Search of crystals of two elements for a given degree of spin polarisation near the Fermi level

Which of 12 crystals of two elements has a degree of spin polarisation near the Fermi level of 50.91 %, within 2.00 %? Candidates are calculated one by one with PW91 in GPAW. These calculations start from structures relaxed with LDA.

Mean atomic mass, already available, per candidate:

| candidate | structure | mean atomic mass (u) |
|---|---|---|
| FePd | CsCl type | 81.1 |
| Fe4N | Pm-3m | 47.5 |
| Fe4C | Pm-3m | 47.1 |
| MnSi | P2_13 | 41.5 |
| NiPd | R-3m | 82.6 |
| MnFe | CsCl type | 55.4 |
| FeCo | CsCl type | 57.4 |
| NiPt | R-3m | 126.9 |
| FeNi | CsCl type | 57.3 |
| Fe4P | Pm-3m | 50.9 |
| FePt | CsCl type | 125.5 |
| Fe4As | Pm-3m | 59.7 |

For crystals of two elements, a higher mean atomic mass has mostly gone with a higher degree of spin polarisation near the Fermi level in earlier results. That trend steers the selection.

1. Starting with FePd, the degree of spin polarisation near the Fermi level comes out as 83.61 %.
2. Result too high. Next candidate Fe4C, mean atomic mass 47.1 u, lower than before. Result 50.47 %.

That matches the target of 50.91 %, so this crystal is the answer. Search closed after two runs.